I looked for the pressure that brings the density of Sr2ZrSnO6 (Amm2) to 5.63 g/cm³, within 0.01 g/cm³, using SevenNet-l3i5 in SevenNet 0.13.0. Keep in mind that runs are only possible at 0, 2, 4 and 8 GPa, so the answer has to be one of those settings.

Starting at 0 GPa, the result is 5.56 g/cm³. As the value is too low and pressure raises the density, the search shifts to 4 GPa. That run gave 5.71 g/cm³. Going by a straight line through the previous two points, the target should be near 1.9 GPa. At 2 GPa, the nearest setting on offer, the result is 5.64 g/cm³. Good enough, as it's inside the tolerance, and the search ends there.

Here is the complete set of runs in the order they were made:

```
pressure (GPa)  density (g/cm³)
0                          5.56
4                          5.71
2                          5.64
```